Sought is the share of Zn replaced by Mg at which ZnSiN2 (R-3m) has a density of 5.75 g/cm³ (within 0.09 g/cm³). Calculations with PBE in Quantum ESPRESSO 7.5 are used for this. The runs are restricted to 0, 25, 50, 75 and 100 %.

At 75 %, a value of 4.35 g/cm³ is found in the first run.

The value is too low. Since the direction is not yet known, 25 % is tried next, and 5.28 g/cm³ is obtained.

The last step went the right way but not far enough, so 0 % is tried next. It gives 5.74 g/cm³.

This result is accepted, as it falls within the tolerance of the target. The search required three runs.